Among 12 crystals that contain gallium, one with an elastic constant C11 of 109.7 GPa, within 5.0 GPa, was sought. Each candidate was calculated in turn with MACE-MPA-0 in MACE. The candidates, with their mean nearest-neighbour distance from earlier calculations, were as follows.

```
candidate           mean nearest-neighbour distance (Å)
GaNi4CuSe8 (F-43m)                                2.432
Ga3CuP2S2 (P-4m2)                                 2.346
La2GaAgAu4 (R-3m)                                 2.942
Ga2InSb3 (R3)                                     2.710
Y2Ga3N5 (R-3m)                                    2.239
Ga2SbAs (P-4m2)                                   2.559
NbGaC2 (R3m)                                      2.047
Sc2AlGaN4 (I-4)                                   1.976
LaGa5Co (P4/mmm)                                  2.676
GaP (rock salt)                                   2.562
GaBiSbAs (R3m)                                    2.902
YGaCu2O4 (P-3m1)                                  1.935
```

Among crystals that contain gallium, earlier results had shown that the elastic constant C11 was mostly lower where the mean nearest-neighbour distance was larger. The candidates were picked with this in mind.

First, Y2Ga3N5 was calculated: 249.2 GPa.

The result was too high. Next came La2GaAgAu4, with a larger mean nearest-neighbour distance of 2.942 Å, which gave 68.9 GPa.

From the last two results, a linear estimate placed the target near a mean nearest-neighbour distance of 2.783 Å. The candidate closest to this, Ga2InSb3 with 2.710 Å, gave 78.2 GPa.

This was too low, so a crystal with a smaller mean nearest-neighbour distance came next: Ga2SbAs, whose mean nearest-neighbour distance was 2.559 Å. It gave 92.5 GPa.

A linear estimate from the last two results pointed to a mean nearest-neighbour distance of about 2.377 Å. The nearest remaining candidate was Ga3CuP2S2 (2.346 Å), which gave 134.2 GPa.

A straight line through the last two results put the target at a mean nearest-neighbour distance of about 2.471 Å. Of the candidates left, GaNi4CuSe8 came nearest, at 2.432 Å, and gave 98.1 GPa.

No untried candidate was found with a mean nearest-neighbour distance between 2.346 Å and 2.432 Å, the range in which the results and the search rule placed the wanted crystal. The nearest value recorded was 98.1 GPa, for GaNi4CuSe8. The search was closed at that point.